## How the density of Ga5In3C6 (Pm) responds to share of Ga replaced by Tl

This search looks for the share of Ga replaced by Tl that brings the density of Ga5In3C6 (Pm) to 9.2 g/cm³. A deviation of up to 0.1 g/cm³ is accepted. All runs use PET-MAD-S 1.6 in UPET 0.3.1. The set of possible settings was limited to 0, 20, 60, 80 and 100 %.

Run one is at 20 %, with a result of 6.9 g/cm³. The result is below the target. With only one point, the direction is unknown. A run at 0 % gives 6.3 g/cm³. A straight line through the last two runs reaches the target at about 97 %. The nearest available setting is 100 %. It gives 9.2 g/cm³. The result is within the tolerance. No further runs are needed.